The in-plane stress of TiTaNb2N4 (P3m1) as a function of biaxial strain in the (0001) plane

At which biaxial strain in the (0001) plane does the in-plane stress of TiTaNb2N4 (P3m1) come to 20.242 GPa, within 2.000 GPa? We answer this with calculations using r2SCAN+D3(BJ) in the unnamed plane-wave code. The settings available for the runs were -3, -1.5, +1.5 and +3 %, and no others.

The search begins at −3 %, with a result of −25.869 GPa. The value so far is too low. Since more stretching needs more tensile stress, the next setting should lie on the side that corrects this, so we try −1.5 %, which gives −12.210 GPa. A straight line through the last two runs reaches the target at about +2.1 %. The nearest available setting is +1.5 %, which gives 10.798 GPa. The straight line through the last two points meets the target at roughly +2.7 %. At +3 %, the closest available setting, the result is 20.366 GPa. With this result inside the tolerance, we can stop the search.

For reference, every run from this section is collected in the following table, in the order it was carried out.

\begin{tabular}{lr}
\hline
strain (\%) & in-plane stress (GPa) \\
\hline
-3 & -25.869 \\
-1.5 & -12.210 \\
1.5 & 10.798 \\
3 & 20.366 \\
\hline
\end{tabular}